Here is how I found the pressure at which BaAl4 (I4/mmm) has a mean nearest-neighbour distance of 2.78 Å, to within 0.01 Å. All runs were done with PBEsol in VASP 6.6.1. Bear in mind that the calculations can be set up at 0, 2, 4 and 6 GPa and at no other settings.

The first setting was 0 GPa, with a result of 2.84 Å. Since the value was too high and pressure usually brings the atoms closer together, the sensible next step was 4 GPa. It gave 2.78 Å. Since this lies within the tolerance, the search was complete after two runs.